Search of crystals that contain fluorine by band gap

Which of 11 crystals that contain fluorine has a band gap of 7.14 eV, within 0.30 eV? The band gap is calculated for one candidate at a time, with RPBE in GPAW. Before these calculations, the structures were relaxed with PBEsol.

The mean atomic mass of each candidate is already known:

\begin{tabular}{lr}
\hline
candidate & mean atomic mass (u) \\
\hline
SrMnSbF (P4/nmm) & 70.83 \\
Hg2PF (R3m) & 112.79 \\
Cs2MnAgF6 (Fm-3m) & 54.26 \\
NaSbF6 (Fm-3m) & 32.34 \\
Ag2F (CdI2 type) & 78.25 \\
Rb2MnAgF6 (Fm-3m) & 44.77 \\
MgF2 (rutile) & 20.77 \\
LiInH2F2 (R3m) & 26.96 \\
BaMg2F6 (P-3m1) & 33.33 \\
Li2PtF6 (P4\_2/mnm) & 35.88 \\
Li2ZrF6 (P-31m) & 24.34 \\
\hline
\end{tabular}

For crystals that contain fluorine, those with a higher mean atomic mass mostly have a smaller band gap. This guides the choice.

We begin with Li2PtF6 and get 2.59 eV.

The value is too low. A lower mean atomic mass should help, so we try MgF2 (20.77 u). It gives 7.24 eV.

So this is the crystal we wanted. It meets 7.14 eV.